Selecting among films with (10-10) faces that contain sulfur by ionisation energy

This section looks for one among 12 films with (10-10) faces that contain sulfur with an ionisation energy of 6.38 eV, within 0.10 eV. Candidates are calculated one at a time with PBEsol in the unnamed code. Below, the mean nearest-neighbour distance of each candidate is given. All values stem from earlier calculations.

```
candidate         crystal structure                   film  mean nearest-neighbour distance (Å)
Pb2SeS(10-10)                  R-3m                  6.1 Å                                 2.74
Hf3As2S3(10-10)               P-62m                  6.2 Å                                 2.42
Al2S3(10-10)                   R-3c                  3.5 Å                                 2.28
MgCd5SeS5(10-10)               P31m                  6.2 Å                                 2.46
Si5S2O8(10-10)                    –  7 Å, S at the surface                                 1.70
ZnHgS2(10-10)                P6_3mc                  3.4 Å                                 2.29
Sn3Te2S(10-10)                P-3m1                  7.5 Å                                 2.80
In2S3(10-10)                   R-3c                  3.8 Å                                 2.47
PbSnS2(10-10)                  R-3m                  4.8 Å                                 2.61
Mg2SnS3(10-10)                P-3m1                 16.4 Å                                 2.53
CdS(10-10)                 wurtzite                 10.7 Å                                 2.47
K2HfSb2S6(10-10)                P-3                 17.6 Å                                 2.61
```

Earlier work on films with (10-10) faces that contain sulfur gives a rule. A larger mean nearest-neighbour distance mostly means a lower ionisation energy. The search follows this rule.

1. The search begins with Mg2SnS3(10-10), which gives 3.94 eV.
2. The value is too low. So the search moves to a smaller mean nearest-neighbour distance. The next candidate is Si5S2O8(10-10) (1.70 Å), which gives 6.58 eV.
3. Since this is too high, Al2S3(10-10) is chosen next. Its mean nearest-neighbour distance, 2.28 Å, is larger. It gives 6.31 eV.

This is the crystal that was looked for. The search ends here.